Which of 9 crystals with the cubic perovskite structure has a mean nearest-neighbour distance of 2.6880 Å, within 0.0300 Å? The mean nearest-neighbour distance is calculated for one candidate at a time, with r2SCAN in VASP 6.6.1. Known values of the mean atomic mass for the candidates are given in the following table.

| candidate | mean atomic mass (u) |
|---|---|
| CsNbSe3 | 92.55 |
| CsCaCl3 | 55.87 |
| GaFeO3 | 34.71 |
| KCuH3 | 21.13 |
| PbTiO3 | 60.61 |
| LuGaO3 | 58.54 |
| CsNbS3 | 64.40 |
| CsNbO3 | 54.76 |
| SrGeSe3 | 79.43 |

For crystals with the cubic perovskite structure, earlier results indicate that the mean atomic mass and the mean nearest-neighbour distance mostly rise together. Candidates were therefore chosen on this basis.

1. The search begins with CsNbSe3, which gives 2.7939 Å.
2. The last value lies above the target. Moving to a lower mean atomic mass, CsNbS3 (64.40 u) is calculated, and 2.6681 Å is obtained.

The target of 2.6880 Å is matched within the tolerance by this crystal, and the search was closed after two runs.